Which of 14 crystals that contain magnesium has a Young's modulus of 51.7 GPa, within 7.0 GPa? Candidates are run in turn with SevenNet-l3i5 in SevenNet. For each candidate, the mean nearest-neighbour distance from earlier calculations is as follows.

```
candidate       structure  mean nearest-neighbour distance (Å)
MgNi4Si             P-6m2                               2.3524
Mg2Cu3O5             C2/m                               1.9897
Mg4ZnO5              Immm                               2.1256
MgCd3Se3S             R3m                               2.6159
MgNi2Si          P6_3/mmc                               2.4168
Mg4MnS5              P3m1                               2.4459
Mg2Si        antifluorite                               2.7542
Mg4Hg2TeSe5          P3m1                               2.6525
MgZn2Cd2Te5          Imm2                               2.7526
Mg2HfSiAs4            I-4                               2.4825
Ba4Mg2P3Cl3          C2/m                               2.7816
Mg2HfGeO6              R3                               1.9767
Mg3CdO4             Pm-3m                               2.2238
SrMg2Bi2            P-3m1                               3.0754
```

In earlier results for crystals that contain magnesium, mean nearest-neighbour distances and Young's moduli mostly moved in opposite directions: a larger mean nearest-neighbour distance, a lower Young's modulus. This trend guides the selection here.

Starting with Mg4Hg2TeSe5, the calculated Young's modulus is 38.3 GPa.

Too low. Moving to a smaller mean nearest-neighbour distance, MgCd3Se3S (2.6159 Å) is calculated and yields 42.6 GPa.

This is too low, so a crystal with a smaller mean nearest-neighbour distance is next: Mg4MnS5, with 2.4459 Å. It gives 49.3 GPa.

The search ends here with this crystal. Total: three runs.